Search over biaxial strain in the (001) plane for a target in-plane stress of Ga2PN (P4/mmm)

Calculations with r2SCAN, performed in VASP 6.6.1, were used to establish at which biaxial strain in the (001) plane the in-plane stress of Ga2PN (P4/mmm) came to 5.4 GPa within a tolerance of 0.7 GPa. Only the settings -2.4, -1.2, +1.2 and +2.4 % were accessible to the calculations.

The initial setting was +1.2 %, for which 3.2 GPa was obtained. The current value was too low, and because more stretching needs more tensile stress, the search turned to the side this implied. At +2.4 % the result was 5.6 GPa. As this was within the tolerance, the search stopped at that point. From interpolation between the results, the value of 5.4 GPa itself would be obtained at roughly +2.30 %.